For W2MoO9 (Cmmm) I looked for the biaxial strain in the (001) plane that gives a volume per atom of 15.49 Å³, accepting a deviation of up to 0.07 Å³. The calculations were done with PBEsol in VASP. My runs are limited to 0, +1.5, +3 and +4.5 %.

My first setting was 0 %, which gives 15.02 Å³. The value so far is too low. Since stretching a crystal usually gives it more volume, I moved to +3 %, which gave 15.88 Å³. From the last two runs, a linear estimate points to about +1.6 %, so I chose +1.5 % as the nearest available setting. It gives 15.45 Å³. This is close enough to the target of 15.49 Å³, and the search ends after three runs.